## Control of phonon-limited electron mobility at 300 K in Mg3BN3 (P4/mmm) by biaxial strain in the (001) plane

Problem: determine the biaxial strain in the (001) plane that gives Mg3BN3 (P4/mmm) a phonon-limited electron mobility at 300 K of 167.4 cm²/(V s) ± 2.0 cm²/(V s). Method: r2SCAN, as run in VASP. For the mobility, the bands were fitted to HSE06 in VASP, and the electron–phonon couplings come from a GGA in Quantum ESPRESSO. The admissible settings are -2, -1, 0 and +1 %, and no values between them are computed.

A first calculation at 0 % gives 175.2 cm²/(V s). The result exceeds the target, but from one run alone the direction of change is unknown. A second run at −1 % gives 185.2 cm²/(V s). A straight line through the last two runs reaches the target at about +0.8 %. The nearest available setting is +1 %, which gives 166.5 cm²/(V s). This agrees with the target of 167.4 cm²/(V s) to within the tolerance, which ends the search after three runs.